## Status of the search among crystals of space group Imm2 for a wanted effective hole mass

The question is which of 13 crystals of space group Imm2 has an effective hole mass of 0.40 mₑ, within 0.06 mₑ. I answer it by calculating the candidates one after another with r2SCAN in VASP 6.6.1. Before choosing, I collected the minimum direct gap of each candidate from earlier calculations, as shown in the following table.

| candidate | minimum direct gap (eV) |
|---|---|
| LaAl2BiO6 | 3.964 |
| Zr2SiGeO8 | 2.987 |
| Ga2InAs2P | 0.945 |
| AlIn2As3 | 0.810 |
| YSc2Ga2N5 | 1.450 |
| Ti2SiGeO8 | 1.927 |
| Al2InSbP2 | 0.552 |
| CsRbO2 | 2.235 |
| Ga3As2P | 1.363 |
| Al2GaSbP2 | 1.076 |
| In3AsP2 | 0.682 |
| Hf2SiGeO8 | 3.156 |
| Al3Sb2As | 1.433 |

For crystals of space group Imm2, the effective hole mass is mostly larger where the minimum direct gap is larger, according to earlier results. This guided my choice.

First I calculated Al3Sb2As, and the effective hole mass is 0.22 mₑ. The value is below the target. I therefore chose Ti2SiGeO8, with its larger minimum direct gap of 1.927 eV, and got 1.59 mₑ. Drawing a straight line through the two latest results suggests a minimum direct gap of roughly 1.498 eV. The closest remaining crystal is YSc2Ga2N5, at 1.450 eV, which yields 0.44 mₑ. This crystal is the one that matches the target of 0.40 mₑ, so the search is complete.